## The volume per atom of CuBSe2 (I-42d) as a function of biaxial strain in the (001) plane, and where it hits the target

The aim is to find the biaxial strain in the (001) plane at which CuBSe2 (I-42d) has a volume per atom of 16.44 Å³, to within 0.04 Å³. The runs use HSE06 in VASP 6.6.1. We can only run the calculations at -4.5, -3, -1.5 and 0 %.

The search opens with a run at 0 %, which gives 16.95 Å³.

So far the result is too high. We know that stretching a crystal usually gives it more volume, so the next run uses -3 %. It gives 16.46 Å³. That is within the tolerance, and the search ends after two runs.